**Picking one of the sheets that contain selenium by its ionisation energy**

We search 9 sheets that contain selenium for an ionisation energy of 6.5 eV, allowing a deviation of 0.1 eV. The calculations, one candidate at a time, use LDA in SIESTA. All calculations start from structures that were relaxed with PBEsol in a previous step.

For every candidate the band gap is known from earlier calculations, and the table below summarises these values.

| candidate | band gap (eV) |
|---|---|
| Ge4Se3S | 1.0 |
| Sb2Se3 | 0.8 |
| ZrPtSn2Se4S4 | 0.6 |
| SnSeS | 0.8 |
| HfSeS | 0.5 |
| HfSn3Se4S4 | 0.3 |
| HfSe2 | 0.8 |
| WMoSe2S2 | 1.8 |
| Pt3SnSe8 | 0.9 |

Among sheets that contain selenium, earlier results show that the ionisation energy is mostly lower when the band gap is larger, which gives us a sensible order in which to test the candidates.

1. The first candidate is HfSeS, and the calculation gives 6.0 eV.
2. Too low. A crystal with a smaller band gap should bring us closer, so we try HfSn3Se4S4 with 0.3 eV, which gives 6.5 eV.

HfSn3Se4S4 meets the target of 6.5 eV with 6.5 eV, after two runs.